A step-by-step screen of crystals of three elements for a wanted shear modulus

Suppose we need a crystal with a shear modulus of 82.45 GPa, within 4.00 GPa, and we have 10 crystals of three elements to choose from. The shear modulus is calculated with PET-OMAD-S in UPET, one candidate at a time. The table below lists the volume per atom of all candidates, taken from calculations done earlier.

```
candidate  structure  volume per atom (Å³)
In2AsP            Pm                  26.8
MgSiAs2       Pna2_1                  23.5
KAu3Se2        P-3m1                  26.7
Zr4As5P3          Pm                  17.8
AlIn3N4        Pm-3m                  11.7
Ga4SbN3        P-43m                  15.0
TiSi3O8         Cmmm                   8.5
TiAl6Mo         C2/m                  15.1
NaLaS2          R-3m                  25.0
Al6CuRu2        C2/m                  13.8
```

We can let earlier results guide the search. Among crystals of three elements, those with a larger volume per atom have mostly shown a lower shear modulus.

The first candidate is NaLaS2, and the calculation gives a shear modulus of 20.09 GPa.

To bring the value up toward the target, we pick a crystal with a smaller volume per atom, namely Zr4As5P3 with 17.8 Å³. It yields 75.41 GPa.

From a linear estimate based on the last two results, the target lies at a volume per atom of about 16.9 Å³. Among those left, TiAl6Mo is nearest (15.1 Å³) and gives 80.03 GPa.

Since this result falls within the tolerance, we have found the crystal that matches 82.45 GPa, after three runs.